## Which biaxial strain in the (110) plane gives ZrTiN2 (P4/mmm) the strain normal to the plane we want

You want to know what biaxial strain in the (110) plane brings the strain normal to the plane of ZrTiN2 (P4/mmm) to 0.40 %, give or take 0.04 %. I find out with PBE in CP2K. The available runs cover -1, -0.5, +0.5 and +1 %, with nothing in between.

My first run is at +1 %. It gives -0.40 %. At this point the result is too low, and a crystal that is stretched in a plane usually gets thinner across it. That points to +0.5 %, and the run there gives -0.20 %. Drawing a straight line through the last two results, I expect the target near -1.00 %. I run the nearest available setting, -1 %, and get 0.41 %. That is within the tolerance, and the search stops here.